**The density of Cr2SbTe (P-6m2) and the biaxial strain in the (0001) plane needed to hit the target**

I wanted to find the biaxial strain in the (0001) plane at which Cr2SbTe (P-6m2) has a density of 6.74 g/cm³ (tolerance 0.02 g/cm³), so I ran VASP with r2SCAN+rVV10 at several settings. Any run I do has to be at one of -2.4, -1.2, 0, +1.2 and +2.4 %, as no other settings are possible.

Starting at +2.4 %, I got a value of 6.47 g/cm³. The last result was too low, and since stretching a crystal usually lowers its density, 0 % was the sensible next setting. That run gave 6.65 g/cm³. The last two runs, joined by a straight line, point to about -1.2 %. I went with -1.2 %, the closest I could do, which gave 6.74 g/cm³. This meets the target of 6.74 g/cm³ within the tolerance, and I ended the search after three runs.